# Tuning the mean nearest-neighbour distance of NiMo (Pmma) by shear strain between [001] and [100]

Goal: find the shear strain between [001] and [100] at which NiMo (Pmma) has a mean nearest-neighbour distance of 2.533 Å, within 0.003 Å. We use HSE06 calculations in the unnamed code. Values are available at 0, +2.25, +4.5 and +6.75 %. Other settings have no entries.

Run 1 is at 0 %. The result is 2.565 Å. The first run used a setting at one end of the range. Its result was too high. Only settings on one side are left. The next run uses +2.25 % and gives 2.550 Å.

Drawing a straight line through the last two results puts the target near +4.8 %. The closest setting we can use is +4.5 %. The result is 2.534 Å. This matches the target of 2.533 Å within the tolerance. The search stops after three runs.